## Which of the crystals of space group Pnma meets a target density?

The aim is to identify, from 12 crystals of space group Pnma, a crystal whose density equals 2.898 g/cm³ with a tolerance of 0.400 g/cm³. Candidates are calculated one after another with PBE in the unnamed code. Each candidate is listed below together with its mean atomic mass, which is known beforehand.

```
candidate  mean atomic mass (u)
AlN                        20.5
CdF2                       50.1
BeH                         5.0
SnS                        75.4
TiSi                       38.0
Hf3N4                      84.5
PbF2                       81.7
CrO2                       28.0
SiO                        22.0
Rh2Ge                      92.8
HC2Cl5                     25.3
TaH                        91.0
```

The choice of candidates is guided by the observation, from earlier results for crystals of space group Pnma, that a higher mean atomic mass tends to coincide with a higher density.

We begin with CrO2, for which the density is 4.377 g/cm³. As this exceeds the target, a crystal with a lower mean atomic mass is chosen next: AlN, with 20.5 u, which gives 2.813 g/cm³. Agreement with 2.898 g/cm³ is achieved within the tolerance, identifying this crystal as the one sought.